### Finding the biaxial strain in the (10-10) plane that gives Ti4W5 (P-3m1) a chosen strain normal to the plane

My aim was to find the biaxial strain in the (10-10) plane for which the strain normal to the plane of Ti4W5 (P-3m1) comes to -0.925 % with an accuracy of 0.200 %. I did this with r2SCAN in the unnamed code. Only -2, -1, +1 and +2 % could be used as settings in my runs.

I started at -1 % and got 0.976 %.

Because a crystal that is stretched in a plane usually gets thinner across it, and my value was too high, I tried +2 % next and obtained -2.260 %.

Using the last two runs for a linear estimate, I expected the target at roughly +0.8 %. At +1 %, the closest setting I had, the result was -0.996 %.

Because this result is within the tolerance of the target, I did not need any further runs.